### Finding the biaxial strain in the (001) plane that gives ZrTi5N6 (C2/m) a target in-plane stress

Using PBE in SIESTA, I searched for the biaxial strain in the (001) plane that gives ZrTi5N6 (C2/m) an in-plane stress of 10.172 GPa, within 1.000 GPa. I could only run the calculations at -2, -1, +1 and +2 %.

The run at -2 % comes first and gives -10.954 GPa. The value so far is too low. Since more stretching needs more tensile stress, I moved to +1 %, which gave 4.926 GPa. The last two runs, joined by a straight line, point to about +2.0 %. I take +2 % as the nearest setting and obtain 9.537 GPa. With this, the search is done. The result is within the tolerance, and it took three runs.

For reference, here are all of these runs in the order in which I carried them out.

| strain (%) | in-plane stress (GPa) |
|---|---|
| -2 | -10.954 |
| 1 | 4.926 |
| 2 | 9.537 |